## Pressure at which Co3Ni3Cu2 (R-3m) attains the wanted mean nearest-neighbour distance

At which pressure does the mean nearest-neighbour distance of Co3Ni3Cu2 (R-3m) come to 2.43 Å, within 0.01 Å? This is answered by PBE calculations carried out in VASP. Calculations can be carried out only at 0, 5, 10 and 20 GPa.

A first run is made at 20 GPa, giving 2.36 Å.

It is known that pressure usually brings the atoms closer together. With the current value too low, 5 GPa was therefore chosen next, and 2.41 Å was obtained.

Linear estimation from the last two runs gives about -1.0 GPa. The run is made at 0 GPa, the closest available, with the result 2.43 Å.

This is within the tolerance, and the search ends.